In this exercise we look among 12 crystals that contain germanium for one with a maximum zone-centre phonon frequency without LO shift of 756.2 cm⁻¹, within 20.0 cm⁻¹. The maximum zone-centre phonon frequency without LO shift is calculated for one candidate at a time with PBE in the unnamed plane-wave code. For every candidate the volume per atom is known from earlier calculations, and the table below summarises these values.

| candidate | structure | volume per atom (Å³) |
|---|---|---|
| Co2SiGe | P4/mmm | 11.70 |
| Si3GeSnC3 | P3m1 | 14.34 |
| ZrGeO4 | Cmmm | 11.46 |
| Si4Ge4SnC | Imm2 | 20.64 |
| Ge3TeS2 | P-3m1 | 22.31 |
| Pd4Pt2Si2Ge | Amm2 | 15.03 |
| GeTe | R3m | 28.16 |
| Ge3Pb | P-4m2 | 28.48 |
| WMoSi2Ge2 | Cmmm | 14.52 |
| GeSn3 | P-4m2 | 33.39 |
| Ge3C | P-6m2 | 18.04 |
| LuNbSiGeO8 | I-4m2 | 11.58 |

We can guide the search with a trend seen in earlier results for crystals that contain germanium: where the volume per atom is larger, the maximum zone-centre phonon frequency without LO shift is mostly lower.

We begin the search with Co2SiGe, obtaining a maximum zone-centre phonon frequency without LO shift of 275.3 cm⁻¹.

The result lies below the target. Following the rule of thumb, we pick a crystal whose volume per atom is smaller, namely ZrGeO4 (11.46 Å³), and obtain 756.5 cm⁻¹.

That makes this crystal the one sought, and no further candidates need to be checked.